The question is which thickness of a film with (10-10) faces brings the net spin moment per atom of CrSb (NiAs type) to 1.43 μB within 0.01 μB. It is answered by runs with PBEsol in VASP 6.6.1. The available settings are limited to 3.4, 6.8, 10.3 and 13.7 Å.

The search begins at 13.7 Å, which gives 1.38 μB. At the extreme setting of the first run, the value is too low. This leaves settings on one side only. The search moves to 6.8 Å. It gives 1.49 μB.

Since the target falls between the values at 6.8 Å and 13.7 Å, a run at 10.3 Å follows. It gives 1.42 μB. This is within the tolerance of the target. The search ends with three runs in total.